# Searching among sheets that contain iodine for a wanted band gap

In this part I wanted to find out which of 11 sheets that contain iodine has a band gap of 2.521 eV, within 0.100 eV. I calculated the band gap for one candidate at a time with PBE+D3(BJ) in CP2K 2026.2. Earlier calculations give the mean nearest-neighbour distance for every candidate. I list them below.

```
candidate          form  mean nearest-neighbour distance (Å)
BiI3       single layer                                3.120
SbI3       single layer                                3.066
AsI3       single layer                                2.884
ZnAl2P2I2  single layer                                2.415
MgI2       single layer                                2.949
Sr2CuI2O2  single layer                                2.571
SnPbI4     single layer                                3.228
LiIO4          2 layers                                1.894
LaIO           2 layers                                2.762
CdI2           2 layers                                3.018
HgI2           5 layers                                2.855
```

I chose the next candidate based on earlier results for sheets that contain iodine, where a larger mean nearest-neighbour distance usually comes with a larger band gap. My first calculation was for SbI3, with a result of 2.230 eV. To bring the result up, I went to BiI3, which has a larger mean nearest-neighbour distance (3.120 Å). Its result was 2.555 eV. This crystal is the one I was looking for, so the search ended there.